For SiGeSn2O8 (P1), the biaxial strain in the (010) plane is varied until the in-plane stress comes within 0.070 GPa of 0.390 GPa. All runs use PBEsol in the unnamed plane-wave code. The choice of setting is limited to -1.6, -0.8, +0.8 and +1.6 %.

Starting at −1.6 % gives a value of −0.628 GPa.

The last result was too low. The choice of the next setting follows from the fact that more stretching needs more tensile stress. That setting is −0.8 %. It yields −0.333 GPa.

The next setting comes from a straight line through the last two runs, which gives about +1.16 %. The nearest available choice is +0.8 %. The run there gives 0.366 GPa.

This is within the tolerance of the target. The search ends.